Using PBE in GPAW 26.7.0, I calculate the effective hole mass of 12 crystals of space group Cm one at a time until one gives 1.52 mₑ within 0.03 mₑ.

For each candidate, the minimum direct gap is available from earlier calculations:

| candidate | minimum direct gap (eV) |
|---|---|
| AlGa3In2P6 | 1.1 |
| MgZn4O5 | 1.1 |
| Si9Ge5 | 0.9 |
| Sc2AlIn3N6 | 1.3 |
| Si3Pb2C5 | 1.1 |
| Al2GaIn2As5 | 0.4 |
| TiSiC2 | 1.0 |
| Cd2SeS | 0.7 |
| In4Te2SeS | 0.6 |
| MgZn4CdO6 | 0.8 |
| NaLaZr2O6 | 3.8 |
| MgZn2CdTe4 | 1.1 |

In earlier results for crystals of space group Cm, the effective hole mass mostly rises with the minimum direct gap, so a larger minimum direct gap points to a larger effective hole mass. I picked candidates on that basis.

I start with TiSiC2, whose effective hole mass comes out at 0.87 mₑ.

That is too low, so I take a crystal with a larger minimum direct gap next: Sc2AlIn3N6, with 1.3 eV. It gives 0.48 mₑ.

Contrary to the rule of thumb, Sc2AlIn3N6 took the value further from the target. The minimum direct gap clearly does not decide everything, and I go on. To bring the value up, I pick NaLaZr2O6, with a larger minimum direct gap (3.8 eV), and get 1.52 mₑ.

This is the crystal I was looking for.